### A search over the biaxial strain in the (0001) plane for a target density of AgAu3O2 (R-3m)

The target is a density of 11.42 g/cm³ for AgAu3O2 (R-3m), with a tolerance of 0.01 g/cm³. The setting to be varied is the biaxial strain in the (0001) plane. All runs use TPSS in VASP. The choice of setting is limited. A run can be made at -1.5, -0.75, 0, +0.75 and +1.5 % only.

We begin at 0 %. The result is 11.31 g/cm³. The current value is too low. We recall that stretching a crystal usually lowers its density. This points to −0.75 % as the next setting, and the calculation gives 11.36 g/cm³. A linear estimate from the last two results points to about −1.65 %. We take the closest setting, −1.5 %, and obtain 11.41 g/cm³. The result is close enough to 11.42 g/cm³. The search is complete after three runs.